To find which of 10 crystals that contain gallium has a shear modulus of 23.8 GPa within 3.0 GPa, we run PET-MAD-S 1.6+D3(BJ) calculations in UPET, one candidate at a time.

Earlier calculations give the volume per atom of each candidate, as listed below.

\begin{tabular}{lr}
\hline
candidate & volume per atom (Å³) \\
\hline
AlGaIn6Sb6P2 (Imm2) & 30.5 \\
GaTlTeSe (P-6m2) & 30.5 \\
Ga5SbAs4 (R3m) & 23.6 \\
Ga3In2N5 (I-4m2) & 12.8 \\
AlGaB2N4 (Amm2) & 8.1 \\
GaIn2As2P (P-4m2) & 25.2 \\
AlGa2In3N6 (Cm) & 13.1 \\
GaInSb2 (P-4m2) & 31.4 \\
Ga3In2As5 (C2) & 24.5 \\
Al2Ga2InN5 (Cm) & 11.6 \\
\hline
\end{tabular}

Among crystals that contain gallium, earlier results indicate that the volume per atom and the shear modulus tend to move in opposite directions. This is used to guide the choice. The search opens with AlGaB2N4, and its shear modulus is 184.0 GPa. Too high, so a larger volume per atom is called for. The next choice is AlGaIn6Sb6P2, at 30.5 Å³, and it yields 22.9 GPa. So this crystal is the one sought, found in two runs.